At what strain along a shortest lattice vector under uniaxial stress does the film height of NiSBr (single layer) reach 5.271 Å, within 0.006 Å? Calculations with LDA in VASP are used to answer this. The settings open to calculation are restricted to 0, +1.5, +3 and +6 %.

The first calculation, at +6 %, yields 5.160 Å. The search began at the end of the range. That first value was too low. So the remaining settings all lie on one side. Next comes +1.5 %, which gives 5.241 Å.

Drawing a straight line through the two latest results gives roughly -0.2 %. The run is made at 0 %, the nearest available, and returns 5.272 Å. That result lies within the tolerance, and the search is complete.